At which thickness of a film with (11-20) faces the electron affinity of MgSiN2 (P3m1) comes to 2.943 eV, within 0.008 eV, is settled here by calculations with PBEsol in VASP 6.6.1. Only the settings 6.2, 7.7, 9.3 and 10.8 Å were available for the runs.

At 9.3 Å, the first run yields 2.976 eV. Since the value is too high and one run alone cannot show the direction, a second run follows at 10.8 Å, giving 2.938 eV. Since this result is close enough to the target of 2.943 eV, the search ends.